The search concerns Sc4InN5 (R-3m) and asks which biaxial strain in the (0001) plane brings its strain normal to the plane to 0.47 %, within 0.10 %. The answer is obtained from SevenNet-0 calculations in SevenNet 0.13.0. Calculations are available only at -1.6, -0.8, +0.8 and +1.6 %.

Initially, a run is made at −1.6 %. It returns 1.07 %.

Because a crystal that is stretched in a plane usually gets thinner across it, a value that is too high points to +0.8 % as the next setting. This run gives −0.56 %.

A linear estimate from the last two runs places the target at about −0.72 %. The run is made at −0.8 %, the nearest available setting, and gives 0.54 %.

This satisfies the tolerance. The search therefore ends, having required three runs in total.